## Determination of the pressure at which InAg3 (Cu3Au type) attains a target volume per atom

The aim was to find the pressure for which the volume per atom of InAg3 (Cu3Au type) equals 16.40 Å³ to within 0.04 Å³. To this end, LDA calculations were run with ABINIT. Calculations can be performed only at the following settings: 0, 2.5, 5 and 7.5 GPa.

At 0 GPa, a value of 17.05 Å³ was obtained in the first run. A value that is too high has been obtained up to this point. Since pressure lowers the volume per atom, the setting 5 GPa is selected next, and the result is 16.43 Å³. The tolerance is met, and the search is concluded with two runs in total.